For NbReSe2S2 (P-6m2), the volume per atom should reach 21.79 Å³, within 0.10 Å³. The task is to find the biaxial strain in the (0001) plane at which this happens. Each run is an optB88-vdW calculation in CP2K 2026.2. Results can be computed for -3, -1.5, 0, +1.5 and +3 %, but not for any other setting.

I started at -3 %. This gives 19.59 Å³. So far the result is too low. Since stretching a crystal usually gives it more volume, the next setting should be -1.5 %. The run with -1.5 % gives 20.11 Å³. I drew a straight line through the last two results. It meets the target at about +3.3 %. The nearest setting is +3 %, which gives 21.74 Å³. The target of 21.79 Å³ is met within the tolerance. The search took three runs.